At which biaxial strain in the (11-20) plane does the density of TaAgN2 (R-3m) come to 9.84 g/cm³, within 0.01 g/cm³? Calculations with r2SCAN in VASP give the answer. Results can be looked up for the settings -0.5, 0, +0.5 and +1 %, but not for any intermediate setting.

The first run, at 0 %, gives 9.76 g/cm³.

The value so far is too low. Since stretching a crystal usually lowers its density, the next run moves to -0.5 %, which gives 9.84 g/cm³.

With this result the target of 9.84 g/cm³ is met, and the search ends.